Finding the strain along [100] under uniaxial stress that gives TiNiSiGe (Pm) a chosen volume per atom

Suppose we need the volume per atom of TiNiSiGe (Pm) to be 14.66 Å³, within 0.01 Å³. We find the strain along [100] under uniaxial stress that achieves this by calculating with PBE in SIESTA at one setting after another. Keep in mind that the search is limited to the settings 0, +1, +2 and +3 %, because runs can only be carried out at these.

The first run, at +1 %, gives 14.62 Å³. The result so far is too low. Since stretching a crystal usually gives it more volume, the next setting should lie on the side that corrects this, so we ran +2 %, which gave 14.66 Å³. This meets the target within the tolerance, and the search stops here. All together, two runs were made.